# Biaxial strain in the (111) plane needed for a chosen strain normal to the plane in BeO (zinc blende)

The strain normal to the plane of BeO (zinc blende) should come to -0.26 %, within 0.05 %. I search over the biaxial strain in the (111) plane, with PBE in Quantum ESPRESSO. The available settings are -1.6, -0.8, +0.8 and +1.6 %, and nothing in between.

I start at -0.8 %. It gives 0.24 %.

So far the result is too high. I know that a crystal that is stretched in a plane usually gets thinner across it. That points to +0.8 %, and there I got -0.24 %. That is within the tolerance, so I stop here.